**Screening of single layers that contain hydrogen for a given ionisation energy**

This report covers a search among 9 single layers that contain hydrogen for an ionisation energy of 6.76 eV within 0.10 eV. Each candidate is calculated separately with PBEsol in Quantum ESPRESSO 7.5.

The candidates and their band gaps, as obtained in earlier calculations, are listed here.

| candidate | band gap (eV) |
|---|---|
| SnPHO3 | 4.1 |
| Na2SnH6O6 | 4.0 |
| MgB2H8 | 5.3 |
| AlHO2 | 4.3 |
| CaH2O2 | 3.7 |
| MgAl2H8 | 4.5 |
| ZnH2O2 | 2.2 |
| MgH2O2 | 3.3 |
| CdH2O2 | 2.2 |

The choice of candidates follows a trend seen earlier for single layers that contain hydrogen. Where the band gap is larger, the ionisation energy is mostly higher as well.

AlHO2 is calculated first and gives 5.73 eV.

Below target. The next candidate, MgB2H8, has a larger band gap of 5.3 eV and returns 8.48 eV.

The last two results, joined by a straight line, point to a band gap of roughly 4.7 eV. Next: MgAl2H8 (4.5 eV), result 7.74 eV.

Status after three runs: no crystal found. The results and the search rule place the band gap of the wanted crystal between 4.3 eV and 4.5 eV, and no remaining candidate has a band gap there. Closest so far: MgAl2H8, with 7.74 eV.